At which strain along [001] under uniaxial stress does the mean nearest-neighbour distance of WO3 (ReO3 type) come to 1.902 Å, within 0.001 Å? We answer this with PBEsol calculations in VASP 6.6.1. Runs are available at -1.6, -0.8, 0, +0.8 and +1.6 % and at no other setting.

The search begins at 0 %, which gives 1.904 Å.

With the value too high, the study turns to the side that the physics favours, because stretching a crystal usually moves its atoms apart. It runs -0.8 % and obtains 1.897 Å. Between -0.8 % and 0 %, two adjacent settings, the result passes through 1.902 Å. Neither setting comes within the tolerance, and the search ends here. 0 % lies closest with 1.904 Å. A straight line through both results meets the target at about -0.23 %.